Selection among crystals that contain gallium by effective hole mass

This section searches 11 crystals that contain gallium for an effective hole mass of 0.16 mₑ within 0.03 mₑ, calculating one candidate at a time with PBE in CP2K.

Earlier calculations provide the minimum direct gap for all candidates. These values are collected below.

```
candidate          minimum direct gap (eV)
AlGa2As2P (I-4m2)                     1.02
Al3Ga2InP6 (P31m)                     1.55
GaIn2BiO6 (R3)                        2.33
Y3Sc2GaN6 (P3m1)                      1.02
Ga4As3P (I-42m)                       0.40
YGa2InN4 (P2/m)                       0.55
Al2GaSb2As (Imm2)                     0.42
AlGa3In4N8 (P-4)                      0.50
VGaC2 (R3m)                           1.36
AlGa6P7 (R3m)                         1.59
LiGaS2 (R3m)                          1.59
```

Within crystals that contain gallium, those with a larger minimum direct gap have in earlier results mostly shown a larger effective hole mass. The next candidate is chosen with this in mind.

The first calculation, for YGa2InN4, yields an effective hole mass of 0.67 mₑ.

Being above the target, the result points to a crystal with a smaller minimum direct gap. For Ga4As3P, with 0.40 eV, the calculation gives 0.07 mₑ.

Joining the two most recent results by a straight line indicates a minimum direct gap of about 0.42 eV. Among those left, Al2GaSb2As (0.42 eV) lies nearest and gives 0.10 mₑ.

This is too low, so a crystal with a larger minimum direct gap is taken next: AlGa3In4N8, with a minimum direct gap of 0.50 eV. It gives 0.18 mₑ.

With this result the search among the crystals is complete, after four runs.